## Finding the thickness of a film with (100) faces that gives AlAgHg2S4 (I-42m) a chosen mean nearest-neighbour distance

We want the thickness of a film with (100) faces at which AlAgHg2S4 (I-42m) has a mean nearest-neighbour distance of 2.349 Å, within 0.002 Å. To find it, runs are made with PET-OMat-S in UPET. Runs are possible at 5.8, 8.6, 11.5 and 14.4 Å and at no other settings.

We begin at 5.8 Å, which gives 2.322 Å. With the first run already at an end of the range and its value too low, there was just one direction left to go. Moving that way to 8.6 Å gave 2.338 Å. The direction was right, but the step fell short, so we continue to 11.5 Å. The result is 2.349 Å. Since this is close enough to 2.349 Å, the search ends at this point.